This search determined the strain along [111] under uniaxial stress at which the density of BeTe (zinc blende) equalled 5.065 g/cm³ within 0.007 g/cm³, using PBEsol in VASP. Calculations could be carried out only at -2, -1, 0, +1 and +2 %.

The search began at -2 %, where the calculation gave 5.200 g/cm³. 0 % was tried next and gave 5.133 g/cm³. It had been chosen because the value was too high and because stretching a crystal usually lowers its density. From the last two runs, a linear estimate placed the target at roughly +2.0 %. The nearest setting available was +2 %, which gave 5.066 g/cm³. This lay within the tolerance, and no further settings were tried.